Screening crystals that contain iron for a target transverse speed of sound

The aim is to find which of 10 crystals that contain iron has a transverse speed of sound of 2.7 km/s, within 0.1 km/s. The transverse speed of sound is calculated with EAM in LAMMPS, one candidate at a time. The mean atomic mass is already known for each candidate and is listed in the following table.

```
candidate  structure  mean atomic mass (u)
FeCoNi9Pt       P3m1                    70
Fe2CoNi         P4mm                    57
Fe7Ni3Pt4         Pm                    96
Fe3Co3Pt2       Pmmm                    92
Fe4Co3Pd        Cmmm                    63
FeNi2Pt3        P2/m                   126
Fe5Co2          Fmmm                    57
Fe2PdPt         P3m1                   103
FeCo2Pd2        C2/m                    77
FeNi6Pt        Fm-3m                    75
```

The search is guided by a trend seen in earlier results for crystals that contain iron, where a higher mean atomic mass mostly comes with a lower transverse speed of sound.

For FeNi6Pt, the first candidate, the result is 2.5 km/s. The value is below the target. The next candidate therefore has a lower mean atomic mass: Fe4Co3Pd, at 63 u, gives 2.7 km/s. This is the crystal the search was looking for, so no further candidates need to be checked.